Which strain along [100] under uniaxial stress gives Ga2In3Sb3As2 (Cm) a transverse strain of 0.388 %, within 0.040 %? This is determined with PBEsol in VASP 6.6.1. The available settings are limited to -1.5, -0.75, +0.75 and +1.5 %.

The search starts at +0.75 %, with a result of -0.175 %. The current value is too low. It is known that a crystal that is stretched in one direction usually shrinks across it. The next setting is therefore -1.5 %, giving 0.366 %. The result is within the tolerance, and the search stops.